Target: a Young's modulus of 288 GPa within 10 GPa, among 12 crystals of space group C2/m. Each candidate was calculated individually with SevenNet-l3i5 using SevenNet 0.13.0.

The table below lists the mean nearest-neighbour distance of each candidate as known from earlier calculations.

| candidate | mean nearest-neighbour distance (Å) |
|---|---|
| Hf7NbN8 | 2.230 |
| Sn2Te5 | 2.948 |
| SiGePb2O8 | 1.884 |
| Sc5Al2As7 | 2.672 |
| Sn5SeS4 | 2.920 |
| InCuO | 2.015 |
| Ti2TaVC4 | 2.139 |
| Co2NiCuSn4 | 2.553 |
| CaLaPd4As4 | 2.689 |
| Y4SbClO4 | 2.423 |
| Zn2Al2GaInO8 | 1.973 |
| CoNi2Sn2S2 | 2.320 |

For crystals of space group C2/m, earlier results indicate that the Young's modulus tends to be lower when the mean nearest-neighbour distance is larger. This was used to select the next candidate.

Starting with Sc5Al2As7, the Young's modulus comes out as 88 GPa.

Since the value falls short of the target, Ti2TaVC4 was taken next because of its smaller mean nearest-neighbour distance of 2.139 Å. The result is 420 GPa.

The linear estimate from the last two results is a mean nearest-neighbour distance of about 2.351 Å. The closest remaining candidate is CoNi2Sn2S2, with 2.320 Å, and it yields 68 GPa.

Connecting the last two results by a straight line gives a mean nearest-neighbour distance of about 2.207 Å for the target. The next candidate, Hf7NbN8 (2.230 Å), gives 288 GPa.

Hf7NbN8 yields 288 GPa and thus reaches the target of 288 GPa after four runs.